### Tuning the transverse strain of Si5Pb3 (Pmm2) through the strain along [100] under uniaxial stress

At which strain along [100] under uniaxial stress does the transverse strain of Si5Pb3 (Pmm2) come to 0.175 %, within 0.030 %? This question is answered here with PBEsol calculations in the unnamed code. Only the settings -1, -0.5, +0.5 and +1 % were available for the runs.

At +1 %, the first calculation gives -0.352 %. It is known that a crystal that is stretched in one direction usually shrinks across it. As the current value was too low, this pointed towards +0.5 %, and that run returned -0.168 %.

The last two runs give a straight line that meets the target at roughly -0.43 %, and the run at the closest available setting, -0.5 %, gives 0.162 %. Since this result lies within the tolerance, the search was complete after three runs.